The target is a volume per atom of 19.392 Å³, with a tolerance of 0.200 Å³. We compute candidates from 8 crystals of space group I4mm one after the other, using PBE+D3(BJ) in VASP.

For each candidate we already know the mean atomic mass, given below:

```
candidate	mean atomic mass (u)
Bi4BrCl3O4	91
Mg3PbO4	43
InAuSn	144
MgZnSn2O4	49
InAgSn	114
ZnSnO2	54
SnPb3O4	101
InCuSn	99
```

For crystals of space group I4mm, earlier results link a higher mean atomic mass with a larger volume per atom in most cases. The next choice relies on this. For ZnSnO2, the first candidate, we obtain a volume per atom of 16.247 Å³. The result lies below the target. We move to a higher mean atomic mass and choose InCuSn (99 u), which yields 20.368 Å³. From a linear estimate through the last two points, the target lies at a mean atomic mass of about 88 u. Bi4BrCl3O4, at 91 u, comes closest and returns 19.256 Å³. With its value inside the tolerance around the target of 19.392 Å³, this crystal completes the search after three runs.